The mean nearest-neighbour distance of Li8S3O (Pm-3m) depends on the biaxial strain in the (001) plane. We seek the setting that gives 2.2740 Å, within 0.0020 Å, using calculations with PBE in VASP. Only the settings 0, +0.75, +1.5 and +2.25 % may be used for runs. Intermediate values are not accessible.

The calculation at 0 %, our starting point, gives 2.2622 Å. We know from physics that stretching a crystal usually moves its atoms apart. With the present value too low, the appropriate next setting is +0.75 %, and the calculation there gives 2.2727 Å. This lies within the tolerance of the target, and the search ends here after two runs.